This section searches for the biaxial strain in the (0001) plane that gives PtSnSeS3 (P3m1) a density of 6.010 g/cm³, within 0.007 g/cm³, using optB88-vdW in CP2K 2026.2. The workflow can run calculations only at -0.8, 0, +0.8 and +1.6 %.

A first run at 0 % yields 6.050 g/cm³. So far the result is too high, and stretching a crystal usually lowers its density. The search therefore moves to +0.8 %, on the side that corrects this, and obtains 6.005 g/cm³. With that, the target is reached within the tolerance and the workflow stops. From interpolation between the runs, the setting for exactly 6.010 g/cm³ is about +0.711 %.